For LuH2 (fluorite), we search for the pressure that gives a volume per atom of 9.7 Å³, with a tolerance of 0.1 Å³. The calculations use MACE-MPA-0 in MACE. The available settings are 0, 2, 4 and 8 GPa. Nothing in between can be computed.

The first setting is 0 GPa, which gives 10.5 Å³. The result so far is too high. Since pressure lowers the volume per atom, the next run uses 2 GPa, which gives 10.3 Å³.

From the last two runs, a linear estimate puts the target at roughly 8.0 GPa. We run at 8 GPa, as close as we can get, and obtain 9.7 Å³. This is within the tolerance of the target, so the search stops here.